We ask at which biaxial strain in the (001) plane the volume per atom of Al2Ga3InN6 (Cm) reaches 11.76 Å³, within 0.03 Å³, and answer this with PBE calculations in VASP. Runs are available at -1.5, -0.75, 0, +0.75 and +1.5 % and at no other settings.

Our first calculation was done at +0.75 %. It yields 12.17 Å³. The value so far is too high. Since stretching a crystal usually gives it more volume, the next run moved to −0.75 %, which gave 11.90 Å³.

Following a straight line through the two most recent runs, we expect the target around −1.53 %. At −1.5 %, the nearest available setting, we obtain 11.76 Å³. This meets the target of 11.76 Å³ within the tolerance, which concludes the search.